We looked for the pressure at which AlB5As6 (Amm2) has a lattice parameter a of 6.9295 Å, to within 0.0200 Å, using PBE+D3(BJ) in VASP. Calculations could be set up at 0, 0.5, 1 and 2 GPa and at no other settings.

We started at 0 GPa, which gave 7.0358 Å. Because pressure usually shortens the lattice parameters and the last result was too high, the next setting followed directly: 1 GPa. Its run gave 6.8209 Å. A straight line through the last two runs reached the target at about 0.49 GPa. The nearest available setting was 0.5 GPa, which gave 6.9191 Å. It lay within the tolerance, and the search stopped there.

The table below lists every run in the order it was carried out.

```
pressure (GPa)	a (Å)
0	7.0358
1	6.8209
0.5	6.9191
```